# Searching crystals that contain tin for a target Fermi velocity

Search among 9 crystals that contain tin for one with a Fermi velocity of 5.15 ×10⁵ m/s, with a tolerance of 0.30 ×10⁵ m/s. The Fermi velocity of each candidate is calculated in turn, with PBEsol in SIESTA. Relaxation of the structures was done separately, with r2SCAN, ahead of these runs.

Known mean atomic mass for all candidates:

| candidate | structure | mean atomic mass (u) |
|---|---|---|
| CoCu2Sn | P-6m2 | 76.2 |
| Cu2AgSn | P-6m2 | 88.4 |
| Cu2PdSn | P-6m2 | 88.1 |
| Ni2AuSn | F-43m | 108.3 |
| NiCu2Sn | P-6m2 | 76.1 |
| MnCo2Sn | Heusler | 72.9 |
| NiAuSn2 | P-3m1 | 123.3 |
| CuAg2Sn | P3m1 | 99.5 |
| Ni3Sn | Cu3Au type | 73.7 |

Previous data on crystals that contain tin link a higher mean atomic mass to a higher Fermi velocity in most cases, and that steers which candidate comes next.

The search starts with CuAg2Sn, whose Fermi velocity comes out at 9.70 ×10⁵ m/s.

The result lies above the target, so the search moves to a lower mean atomic mass. MnCo2Sn, at 72.9 u, gives 5.00 ×10⁵ m/s.

This is the crystal we were looking for, so the search stops here.